This part of the data set asks which of 13 crystals of space group P6_3mc has a bulk modulus of 51.15 GPa, within 6.00 GPa. The bulk modulus is calculated for one candidate at a time with PBE in VASP 6.6.1. Earlier calculations give the volume per atom for every candidate, as shown in the following table.

```
candidate	volume per atom (Å³)
HfSiC2	13.292
LiRuN	12.749
CdS	26.166
SiPbC2	14.362
Be2HgS3	17.984
GeSiC2	11.328
ZnS	20.194
K6ZnTe4	40.241
TiSiC2	11.834
SiGe	21.929
SiC	10.495
HgZnTe2	33.112
HgS	27.022
```

Within crystals of space group P6_3mc, previous results show an opposite trend between the two properties: as the volume per atom increases, the bulk modulus mostly decreases. The next candidate is chosen with this in mind.

1. The search starts with GeSiC2, whose bulk modulus turns out to be 191.78 GPa.
2. Too high, so the next choice is HgZnTe2, whose volume per atom is larger (33.112 Å³). The result is 37.53 GPa.
3. To bring the result up, the search picks a crystal with a smaller volume per atom: CdS (26.166 Å³). It gives 54.79 GPa.

With this result the search is complete. It took three runs in total.